The task is to find, among 10 crystals that contain indium, a crystal whose band gap is 1.603 eV within 0.070 eV. Each candidate is computed in turn with WC in GPAW 26.7.0. These values were computed on structures relaxed beforehand with r2SCAN. The mean atomic mass of each candidate is already known and listed below.

\begin{tabular}{lr}
\hline
candidate & mean atomic mass (u) \\
\hline
Zn3InAs2P (P-6m2) & 70.25 \\
InGeSnSb3Te8 (Pm) & 120.87 \\
Al2GaIn2Sb3As2 (Pm) & 86.85 \\
InAg3Au2Sn2 (Pm) & 133.72 \\
AlGaInSb3 (Cm) & 96.13 \\
AlGaInP3 (Cm) & 50.74 \\
Al2Ga3InN6 (Cm) & 38.50 \\
AlGaInAs3 (Cm) & 72.72 \\
AlIn5N6 (R3) & 57.09 \\
AlInO3 (Cm) & 37.96 \\
\hline
\end{tabular}

Here we rely on earlier results for crystals that contain indium, in which a higher mean atomic mass mostly goes together with a smaller band gap.

A first calculation on AlGaInSb3 returns 0.177 eV.

Too low, then. Next is AlInO3, whose mean atomic mass of 37.96 u is lower, and it yields 2.038 eV.

From a linear estimate, the target corresponds to a mean atomic mass near 51.56 u. The closest remaining crystal is AlGaInP3, at 50.74 u, and its result is 1.424 eV.

Next, a linear estimate gives a mean atomic mass of about 47.01 u, and Al2Ga3InN6, with 38.50 u, is the closest candidate left. It gives 1.648 eV.

This is the crystal we were looking for, so the search ends.